What we set out to find was the share of P replaced by Sb that brought the lattice parameter a of ZnGeP2 (I-42d) to 5.67 Å within 0.04 Å, using PET-OMat-S calculations in UPET 0.3.1. Only the settings 0, 25, 50, 75 and 100 % are admissible for the calculations.

The first run, at 50 %, gave 5.82 Å. That was too high, and from one run we could not tell which way to move, so we ran a second one at 25 %. It gave 5.68 Å. This result was close enough to the target of 5.67 Å, and the search ended after two runs.